### Finding the biaxial strain in the (001) plane that gives AlRu (CsCl type) a set mean nearest-neighbour distance

Using r2SCAN in GPAW 26.7.0, we searched for the biaxial strain in the (001) plane giving a mean nearest-neighbour distance of 2.5769 Å for AlRu (CsCl type), to within 0.0020 Å. The available runs covered -2.4, -1.2, 0, +1.2 and +2.4 % and no other settings.

Starting at +2.4 %, we obtained 2.6125 Å.

The value was too high. Since stretching a crystal usually moves its atoms apart, the next run used +1.2 %, which gave 2.5997 Å.

Following a straight line through the previous two runs to about −0.9 %, we ran at the nearest setting, −1.2 %, and obtained 2.5772 Å.

The value was within the tolerance, which ended the search.